Question: at which biaxial strain in the (100) plane does the volume per atom of AlGaB2N4 (Cm) reach 8.168 Å³, within 0.020 Å³? Calculations with MACE-MPA-0 in MACE are used to answer it. Only the following settings can be checked: -3, -2, -1 and 0 %.

At 0 %, the starting point, the result is 8.402 Å³. The value so far is too high. Since stretching a crystal usually gives it more volume, the next run moves to -1 %, which gives 8.278 Å³. From the last two points, a linear estimate places the target at about -1.9 %. The run at -2 %, the closest setting, returns 8.155 Å³. Since this is within tolerance, the search ends after three runs.